### Matching a wanted density of states near the Fermi level within a set of crystals of space group P3m1

We now ask which of 8 crystals of space group P3m1 has a density of states near the Fermi level of 0.21 states/eV per atom, within 0.01 states/eV per atom. The density of states near the Fermi level is calculated with LDA in CP2K, one candidate at a time. The crystal structures used here had been relaxed beforehand with rVV10.

The table below lists the mean atomic mass of each candidate, which is already known.

| candidate | mean atomic mass (u) |
|---|---|
| AlBAsN | 31.7 |
| ScGaGe2Te5 | 99.8 |
| GePb4C3 | 117.2 |
| GeSn4C3 | 72.9 |
| AlBSbN | 43.4 |
| Si4GeC3 | 27.6 |
| Si3SnPbC3 | 55.8 |
| AlBPN | 20.7 |

To choose among the candidates, we use a trend seen in earlier results for crystals of space group P3m1: those with a higher mean atomic mass mostly show a higher density of states near the Fermi level.

1. The first candidate is ScGaGe2Te5, and its density of states near the Fermi level comes out as 0.41 states/eV per atom.
2. This is too high, so we turn to a crystal with a lower mean atomic mass: AlBPN, whose mean atomic mass is 20.7 u. It gives 0.21 states/eV per atom.

Since this falls within the tolerance, this crystal is the answer, found after two runs.